The task is to find the strain along [111] under uniaxial stress at which Au3Pt (Cu3Au type) has a transverse strain of -0.21 %, within 0.04 %, using MACE-MPA-0 in MACE. Calculations are available only at the following settings: -1, -0.5, +0.5 and +1 %.

A first run is made at -0.5 %. It gives 0.19 %. It is known that a crystal that is stretched in one direction usually shrinks across it. As the value is too high, the search moves to +1 % and obtains -0.36 %. Drawing a straight line through the last two results puts the target near +0.59 %. At +0.5 %, the nearest setting, the value is -0.19 %. The value falls inside the tolerance around the target, -0.21 %, and the search ends.